**Which of the films with (010) faces has the ionisation energy I am after**

Using PBEsol in GPAW, I compute the ionisation energy of one candidate after another among 9 films with (010) faces until one is at 7.088 eV to within 0.060 eV.

Earlier calculations give the following band gaps for the candidates:

```
candidate          crystal structure    film  band gap (eV)
ZnBe2CdTe3Se(010)                 Cm   8.2 Å          2.107
MgZn2O3(010)                    Imm2  14.5 Å          1.579
AlIn2N3(010)                    Imm2  20.3 Å          0.564
AgBi2S3Cl(010)                P2_1/m   4.0 Å          1.501
Ge2PNO(010)                       Cc  12.4 Å          1.303
Hf3SiO8(010)                    Cmmm   9.9 Å          2.123
ZnSiN2(010)                   Pna2_1  15.6 Å          2.639
Ge2SnTe3(010)                     Cm   4.2 Å          0.433
Ge5Te4S(010)                      Cm   6.1 Å          0.440
```

Earlier results for films with (010) faces show that those with a larger band gap mostly have a higher ionisation energy. I use this to choose the next candidate.

I started with MgZn2O3(010) and got 6.203 eV. That is too low, so next is a crystal with a larger band gap: Hf3SiO8(010), at 2.123 eV. It gives 7.128 eV. Good enough: this crystal meets the target, and it took two runs.